Calculations with PBEsol in VASP 6.6.1 were made for one candidate after another, to find among 10 crystals that contain sodium one with a formation energy of -0.381 eV/atom within 0.090 eV/atom. Values of the volume per atom, taken from earlier calculations, were available for all candidates and are listed below.

```
candidate            volume per atom (Å³)
NaSrIn3P4 (P-43m)                    27.2
Na3ScF6 (P2_1/c)                     13.1
NaSi (rock salt)                     24.1
Na2Li2VInO6 (Cm)                     14.4
Na4Zn4SiSe2C (I4mm)                  19.3
Na3BS3 (C2/c)                        20.3
Na2Co3P2Cl2 (C2/c)                   16.7
Na2S3 (Cmc2_1)                       20.6
NaZn (CsCl type)                     22.2
NaBeAs (P6_3/mmc)                    18.5
```

The choice of candidates followed earlier results for crystals that contain sodium, in which a larger volume per atom mostly came with a higher formation energy.

NaSrIn3P4 was calculated first and gave -0.257 eV/atom. This was too high, so a crystal with a smaller volume per atom came next: NaSi, with 24.1 Å³. It gave 0.945 eV/atom. With NaSi, the result went the wrong way despite the rule of thumb, which showed that the volume per atom alone did not settle the matter. The search was continued. Since the value was above the target, the search moved to a smaller volume per atom with Na4Zn4SiSe2C, at 19.3 Å³, which gave -0.179 eV/atom. A linear estimate through the last two results suggested a volume per atom near 18.4 Å³. The nearest remaining candidate, NaBeAs at 18.5 Å³, yielded -0.373 eV/atom. With this result, the crystal that had been sought was found after four runs.